The question here is which of 10 point defects in crystals that contain aluminium has a defect formation energy of 2.150 eV to within 0.300 eV. We calculate the defect formation energy candidate by candidate with PBE, using VASP. The outward shift of the neighbours of each candidate is known from earlier calculations and is listed below.

```
candidate,crystal structure,defect,mean outward shift of neighbours (Å)
CsAlO2,Fd-3m,"Al vacancy, cell of 31 atoms",0.248
LiAl2Ni,Heusler,"Li vacancy, cell of 31 atoms",-0.108
Al2PN,Cm,"Al-on-P antisite, −2.25% biaxial strain in the (10-10) plane, cell of 32 atoms",-0.122
TaAl3,I4/mmm,"Ta-on-Al antisite (site 2 of 2), cell of 36 atoms",-0.003
Sc2AlGaN4,P4/mmm,"Al-on-Ga antisite, cell of 32 atoms",-0.059
AlN,zinc blende,"Al vacancy, cell of 31 atoms",0.215
LuAl8Cu4,I4/mmm,"Al-on-Cu antisite, cell of 26 atoms",0.040
Al2GaInN4,P222_1,"Ga-on-Al antisite (site 2 of 2), cell of 32 atoms",0.054
Y3Sc2AlN6,P2/m,"N vacancy (next to 4 Sc and 2 Y), cell of 23 atoms",0.068
Ga3AlN4,P3m1,"Ga-on-Al antisite, cell of 32 atoms",0.050
```

Among point defects in crystals that contain aluminium, a larger outward shift of the neighbours has mostly gone together with a higher defect formation energy in earlier results. This trend guides which candidate we try next.

1. Calculating the Li vacancy in LiAl2Ni first, we find a defect formation energy of 0.342 eV.
2. Being below the target, this calls for a candidate with a larger outward shift of the neighbours. The Al-on-Ga antisite in Sc2AlGaN4, at -0.059 Å, gives -2.038 eV.
3. Contrary to the rule of thumb, the Al-on-Ga antisite in Sc2AlGaN4 takes us further from the target. The outward shift of the neighbours evidently does not decide everything, and the search goes on. Since the value is too low, the next candidate should have a larger outward shift of the neighbours. We chose the Ga-on-Al antisite in Al2GaInN4, with 0.054 Å, and found 1.874 eV.

That result lies within the tolerance, which makes this crystal the one sought. The search took three runs in total.